Question: which of 8 crystals of three elements has a density of 3.742 g/cm³, within 0.200 g/cm³? The density is calculated for one candidate at a time with PBEsol+SOC in VASP.

Known values of mean atomic mass for all candidates are given in the following table.

```
candidate	mean atomic mass (u)
ZrTaC2 (P4/mmm)	74.05
Mg4As2Se (P-6m2)	46.58
Mg5ZnTe6 (P-31m)	79.38
TiMoN2 (P-3m1)	42.96
ScPtSb (half-Heusler)	120.60
Mg3InC (Pm-3m)	39.95
LiGa2Ru (Heusler)	61.86
LiIn2Ru (Heusler)	84.41
```

Among crystals of three elements, a higher mean atomic mass has mostly gone with a higher density in earlier results, and the search uses this as a guide.

Run 1: ZrTaC2, with 10.465 g/cm³. Too high. Moving to a lower mean atomic mass, the next candidate is Mg3InC (39.95 u), which gives 3.755 g/cm³. Since this crystal fits, the search stops after two runs.